Question: at which biaxial strain in the (11-20) plane does the density of AlInSbP (P3m1) reach 4.42 g/cm³, within 0.01 g/cm³? Answered with rev-vdW-DF2 calculations in CP2K. The available settings are -3, -2, -1 and 0 %, and no runs can be made at other values.

First run at 0 %: 4.38 g/cm³. Current value: too low. It is known that stretching a crystal usually lowers its density. This points to −2 % as the next setting, and it gives 4.47 g/cm³. On a straight line through the last two runs, the target falls at about −0.9 %. The run at −1 %, closest to that, gives 4.42 g/cm³. This is within the tolerance, so the search ends.